## HfO2 (P2_1/c): pressure required for a given lattice parameter a

Problem: at which pressure does the lattice parameter a of HfO2 (P2_1/c) reach 5.1030 Å, within 0.0050 Å? Calculations with PET-MAD-S 1.6 in UPET 0.3.1 answer this. Only the following settings are available for calculation: 0, 2.5, 5 and 7.5 GPa.

First run: 5 GPa, result 5.0692 Å. With the value too low, the next setting is chosen on the side indicated by physics: pressure usually shortens the lattice parameters. This gives 0 GPa, with the result 5.1274 Å.

A line through the last two points meets the target at about 2.1 GPa. The run at 2.5 GPa, the nearest setting, yields 5.1014 Å. The result lies within the tolerance, and the search stops here, after three runs.

For reference, the runs are tabulated here in the order in which they were carried out.

| pressure (GPa) | a (Å) |
|---|---|
| 5 | 5.0692 |
| 0 | 5.1274 |
| 2.5 | 5.1014 |